An effective hole mass of 2.246 mₑ, to within 0.070 mₑ, is the aim of a search among 14 crystals of four elements. Candidates are calculated one at a time with vdW-DF-C09 in SIESTA 5.4.2.

Values of the band gap, obtained in earlier calculations, are given for each candidate in the following table.

| candidate | structure | band gap (eV) |
|---|---|---|
| HfCdMoO6 | P312 | 2.03 |
| Mg4SnTeSe4 | R3m | 0.63 |
| HfTiPb2O6 | Fm-3m | 2.44 |
| SiGe4SnN8 | R3m | 1.26 |
| Mg2HfTiO6 | P4/mmm | 0.90 |
| YAl3P3N | Cm | 1.10 |
| TiSiN2O | Cc | 2.55 |
| Li2TaNbO6 | R3 | 3.40 |
| ScGe2SbSe5 | P3m1 | 0.58 |
| NaCNO | R3m | 4.43 |
| ZrHf2Se2S4 | C2/m | 0.46 |
| HfTiPb2O6 | P4mm | 1.78 |
| MgZn5Te3S3 | P31m | 0.30 |
| Ba2SrTi3O9 | Cm | 1.99 |

The choice is guided by earlier results for crystals of four elements, in which those with a larger band gap mostly have a larger effective hole mass. SiGe4SnN8 is calculated first and yields 0.714 mₑ. This is too low, so a crystal with a larger band gap is taken next: NaCNO, with 4.43 eV. It gives 2.268 mₑ. This crystal is therefore the one sought, and the search is ended.